The question is at which shear strain between [0001] and [1-100] the mean nearest-neighbour distance of ZrWBC (R3m) reaches 2.242 Å, within 0.002 Å. Calculations with PBE in VASP answer it. The only settings that can be computed are 0, +0.75, +1.5 and +2.25 %.

We begin with a run at 0 %. This gives 2.255 Å. With the starting setting at the edge of what is available and its result above the target, the search can only proceed in one direction. It moves to +1.5 %, where the calculation returns 2.239 Å. The target falls between the runs at 0 % and +1.5 %. A run at +0.75 %, which lies in between, gives 2.247 Å. Between +0.75 % and +1.5 % the result passes the target of 2.242 Å. Neither of these neighbouring settings lands within the tolerance. There is no further setting between them. The closest is +1.5 %, giving 2.239 Å. Linear interpolation places the target at about +1.22 %.